### BeS (zinc blende): birefringence as controlled by strain along [001] under uniaxial stress

Using PBE in the unnamed plane-wave code, the strain along [001] under uniaxial stress was adjusted from run to run to bring the birefringence of BeS (zinc blende) to -0.022, within 0.002. The available settings are limited to -3, -2, -1 and 0 %.

Run 1 is at 0 % and gives 0.000.

The first run used a setting at one end of the available range, and its value was too high. Only settings on one side therefore remain, and the next is -2 %, which gives -0.019.

The last step went in the right direction but not far enough, so the next run is at -3 %, further on. It gives -0.028.

The settings -3 % and -2 % are adjacent, and their results bracket -0.022. Neither is close enough, so no setting is accepted. The nearest result is -0.019, from -2 %, and a straight line between the two points crosses the target at about -2.3 %.